Among 9 crystals of three elements, we seek one whose volume per atom is 16.41 Å³ within 0.70 Å³, calculating candidates one by one with PBE in VASP. The following table lists the known mean atomic mass of all candidates.

```
candidate          mean atomic mass (u)
BaCaSb4 (Pm)                      110.7
Al2In5Sb7 (R3m)                   105.7
SiGeO4 (P6_3)                      27.5
LaAlAu (P6_3/mmc)                 121.0
Si8Ge3C3 (Cm)                      34.2
NaLiSi2 (Imm2)                     21.5
Ba2CoP3 (P2_1/c)                   71.1
Na2AuP (Cmcm)                      68.5
Ge3Sn2Pb3 (Pm)                    134.6
```

In earlier results for crystals of three elements, the mean atomic masses and volumes per atom have mostly risen together, a higher mean atomic mass usually meaning a larger volume per atom. The selection follows this pattern.

First in line is Na2AuP, with a calculated volume per atom of 22.14 Å³. The value lies above the target, and Si8Ge3C3, whose mean atomic mass of 34.2 u is lower, is tried next. The result is 16.59 Å³. This is the crystal that was sought, and the search ends after two runs.